Adjusting the strain along [010] under uniaxial stress to obtain a chosen volume per atom for Sc2GeTe3Se (Imm2)

The aim is to find the strain along [010] under uniaxial stress at which the volume per atom of Sc2GeTe3Se (Imm2) reaches 26.848 Å³, within 0.030 Å³. Calculations with PBEsol in GPAW are used to answer this. Runs can be performed at -1.6, -0.8, 0, +0.8 and +1.6 %, and at no settings in between.

A first calculation at 0 % returns 26.696 Å³. At this point the result is too low. It is known that stretching a crystal usually gives it more volume. This points the search toward +0.8 %, where the value is 26.869 Å³. The result lies within the tolerance, and the search is complete after two runs.